## Exercise: choosing from crystals that contain tantalum by elastic constant C44

The target was an elastic constant C44 of 207.0 GPa, with a tolerance of 6.0 GPa, and the candidates were 8 crystals that contain tantalum. Each run used PET-MAD-S 1.6 in UPET 0.3.1 and covered a single candidate.

Before the search, we gathered the formation energy of each candidate from earlier calculations:

| candidate | structure | formation energy (eV/atom) |
|---|---|---|
| TaNb6C7 | R-3m | -0.70 |
| Ta2Nb3VN6 | P3m1 | -1.35 |
| TaPdGe | P4/nmm | -0.28 |
| Ta3NbC4 | Pm-3m | -0.72 |
| TaVCN | P4/mmm | -0.89 |
| ZrTaSi2 | R-3m | -0.44 |
| TaNbN | P31m | -1.05 |
| Zr2TaSi3C6 | P3m1 | -0.16 |

Among crystals that contain tantalum, earlier results showed that the elastic constant C44 was mostly lower where the formation energy was higher. The search followed this trend.

We began with TaVCN and obtained 81.5 GPa. The value lay below the target, so the search moved to a lower formation energy. For Ta2Nb3VN6, with -1.35 eV/atom, the calculation gave 211.1 GPa. This crystal met the target within the tolerance, and the search ended after two runs.